Sought here is the share of N replaced by B at which Sr2N (R-3m) attains a lattice parameter a of 3.915 Å, within 0.007 Å, as calculated with PBE+D3 in CP2K 2026.2. Calculations can only be run at 0, 8.33, 14.29 and 25 %.

With the first setting, 8.33 %, the value is 3.884 Å. This is below the target, and one run does not show which way to go, so a second run is made at 25 %. It gives 3.980 Å. From a linear estimate through the last two runs, the target lies at about 13.7 %. The closest setting, 14.29 %, gives 3.911 Å. Since the result falls within the tolerance of the target, the search ends.

All runs described above are listed below in the order in which they were made.

```
share replaced (%),a (Å)
8.33,3.884
25,3.980
14.29,3.911
```